How the strain along a shortest lattice vector under uniaxial stress changes the effective electron mass of Pt2SnTe3SeS2 (single layer)

Here is our question. At which strain along a shortest lattice vector under uniaxial stress does the effective electron mass of Pt2SnTe3SeS2 (single layer) reach 1.27 mₑ, within 0.09 mₑ? We answer it with r2SCAN calculations in VASP 6.6.1. Only the following settings can be chosen for a run: -2.4, -1.2, 0, +1.2 and +2.4 %.

Let us start with 0 %. The result is 1.06 mₑ. We are too low. A single run cannot show the right direction. The second run, at +2.4 %, gives 3.83 mₑ. Runs at 0 % and +2.4 % enclose the target. The next setting, +1.2 %, sits between them. It yields 1.29 mₑ. The result is close enough to the target of 1.27 mₑ. We can stop the search now. The runs also allow an interpolation. It puts the setting for exactly 1.27 mₑ at about +1.10 %.